The elastic constant C13 across crystals that contain lutetium: a search for a set value

Among 10 crystals that contain lutetium, one with an elastic constant C13 of 74 GPa to within 2 GPa is sought. Candidates are calculated one after another, using MACE-MPA-0 in MACE. Values of mean nearest-neighbour distance for the candidates, as obtained in earlier calculations, are collected below.

```json
[
  {"candidate": "Lu2O3", "structure": "P-3m1", "mean nearest-neighbour distance (Å)": 2.22},
  {"candidate": "NaLu2AgO4", "structure": "I-4m2", "mean nearest-neighbour distance (Å)": 2.25},
  {"candidate": "Lu2ScAlO6", "structure": "P4/mmm", "mean nearest-neighbour distance (Å)": 2.03},
  {"candidate": "GdLuO3", "structure": "P-3m1", "mean nearest-neighbour distance (Å)": 2.27},
  {"candidate": "Lu4CoNiPt2Sb4", "structure": "R3m", "mean nearest-neighbour distance (Å)": 2.72},
  {"candidate": "LuMg2", "structure": "P6_3/mmc", "mean nearest-neighbour distance (Å)": 3.24},
  {"candidate": "LuAl5", "structure": "P6/mmm", "mean nearest-neighbour distance (Å)": 2.78},
  {"candidate": "Lu2ScAlO6", "structure": "R3", "mean nearest-neighbour distance (Å)": 2.02},
  {"candidate": "LuYO3", "structure": "P-3m1", "mean nearest-neighbour distance (Å)": 2.25},
  {"candidate": "LuCo4Ni", "structure": "P-6m2", "mean nearest-neighbour distance (Å)": 2.49}
]
```

Earlier results show that for crystals that contain lutetium the elastic constant C13 is mostly lower when the mean nearest-neighbour distance is larger. The choice of candidates follows this trend.

1. For the first candidate, LuYO3, the elastic constant C13 comes out as 108 GPa.
2. With the value too high, the next choice is Lu4CoNiPt2Sb4, whose mean nearest-neighbour distance of 2.72 Å is larger. The calculation gives 74 GPa.

This lies within the tolerance, which identifies this crystal as the one sought.